Volume per atom of MgCd4Te3Se2 (I-4m2) as a function of strain along [110] under uniaxial stress

Calculations with LDA in CP2K 2026.2 are used to find the strain along [110] under uniaxial stress that brings the volume per atom of MgCd4Te3Se2 (I-4m2) to 30.602 Å³ within 0.008 Å³. Calculations are available only at the following settings: -1.5, -0.75, 0, +0.75 and +1.5 %.

The search begins at 0 %, which gives 30.674 Å³. The value so far is too high. Since stretching a crystal usually gives it more volume, the next run uses -0.75 %, which gives 30.636 Å³. Using a linear estimate from the last two runs, the target lies at about -1.42 %. The nearest available setting, -1.5 %, gives 30.597 Å³. This meets the tolerance, and the search is complete after three runs.